Calculations with EAM in LAMMPS are run on 11 films with (311) faces in turn. The aim is a surface energy of 0.998 J/m². The tolerance is 0.080 J/m². Earlier calculations give the mean nearest-neighbour distance for every candidate. They are listed below.

```
candidate,crystal structure,film,mean nearest-neighbour distance (Å)
Ag(311),fcc,4.9 Å,2.82
Nb(311),bcc,5.0 Å,2.46
FeNi3(311),Cu3Au type,4.2 Å,2.40
Au(311),fcc,11.1 Å,2.74
W(311),bcc,13.9 Å,2.69
Cu(311),fcc,10.8 Å,2.51
Al(311),fcc,6.1 Å,2.84
Mg(311),fcc,8.1 Å,3.13
Ru(311),fcc,9.2 Å,2.68
CuAu3(311),Cu3Au type,6.0 Å,2.63
Ni(311),fcc,11.5 Å,2.45
```

Among films with (311) faces, a larger mean nearest-neighbour distance mostly goes with a lower surface energy. The search uses this to choose the next candidate.

1. The search starts with Cu(311). The result is 1.406 J/m².
2. The value exceeds the target. A crystal with a larger mean nearest-neighbour distance is chosen next: CuAu3(311), at 2.63 Å. It gives 1.549 J/m².
3. For CuAu3(311), the value went the wrong way. The mean nearest-neighbour distance alone does not determine the result. The search goes on. Since the value is too high, the next crystal needs a larger mean nearest-neighbour distance. Au(311) has a mean nearest-neighbour distance of 2.74 Å. Its calculated value is 1.499 J/m².
4. The result lies above the target. The search moves to a larger mean nearest-neighbour distance. The next candidate is Al(311), with 2.84 Å. It yields 1.017 J/m².

This is the crystal the search was looking for. It was found after four runs.